Here, MACE-MPA-0 calculations in MACE locate the biaxial strain in the (001) plane that gives Cs2AuF4 (I4/mmm) a volume per atom of 23.8 Å³ to within 0.1 Å³. Only the settings 0, +1, +2 and +3 % are available for this search.

Starting at 0 %, the calculation gives 23.0 Å³. The value so far is too low. Since stretching a crystal usually gives it more volume, the search moves to +1 %, which gives 23.3 Å³. The last two runs, joined by a straight line, point to about +2.7 %. The search takes +3 %, the nearest available, and obtains 23.8 Å³. The value falls within the tolerance of the target, which ends the search.